# Finding the biaxial strain in the (100) plane that gives Ni3PtGe4 (Pm) the wanted density

The question addressed here is at which biaxial strain in the (100) plane the density of Ni3PtGe4 (Pm) reaches 9.486 g/cm³, within 0.006 g/cm³, and calculations with UPET at the PET-OMat-S level are used to answer it. Only the settings -1, -0.5, 0, +0.5 and +1 % are accessible to the calculations, which restricts the comparison to these points.

At 0 %, the initial calculation yields 9.460 g/cm³. The result so far was too low, and since stretching a crystal usually lowers its density, the next run used -0.5 %, which gave 9.490 g/cm³. This lies within the tolerance, and the search ended there.